To find the biaxial strain in the (0001) plane that gives Zn2SeS (P3m1) a volume per atom of 21.1 Å³ (within 0.1 Å³), I ran CP2K with LDA at several settings. Keep in mind that the settings are limited to 0, +1.5, +3 and +4.5 %.

I began with a run at 0 %. It came out at 20.2 Å³.

We are too low at this point. It is known that stretching a crystal usually gives it more volume. That points to +3 %, which gives 21.1 Å³.

This lies within the tolerance of the target. The search took two runs.